**Selecting from crystals of two elements by density**

Which of these 8 crystals of two elements has a density of 19.0 g/cm³, within 0.3 g/cm³? We calculate the density with HSE12 in VASP, one candidate at a time.

We do know one thing in advance: the mean atomic mass of each candidate, listed below.

<table>
<tr><th>candidate</th><th>structure</th><th>mean atomic mass (u)</th></tr>
<tr><td>CdTe</td><td>wurtzite</td><td>120</td></tr>
<tr><td>InSb</td><td>wurtzite</td><td>118</td></tr>
<tr><td>HgTe</td><td>wurtzite</td><td>164</td></tr>
<tr><td>HfSe</td><td>WC type</td><td>129</td></tr>
<tr><td>TaPt</td><td>CsCl type</td><td>188</td></tr>
<tr><td>AuSn</td><td>CsCl type</td><td>158</td></tr>
<tr><td>TiSe</td><td>WC type</td><td>63</td></tr>
<tr><td>AlN</td><td>rock salt</td><td>20</td></tr>
</table>

For crystals of two elements, earlier results give a useful rule: the mean atomic mass and the density mostly rise together, so a higher mean atomic mass points to a higher density. We let this guide the search.

Our first calculation is for HgTe, with a result of 7.8 g/cm³. To bring the result up, we pick a crystal with a higher mean atomic mass, namely TaPt at 188 u. The calculation gives 18.8 g/cm³. So this crystal fits the target within the tolerance, and we stop here.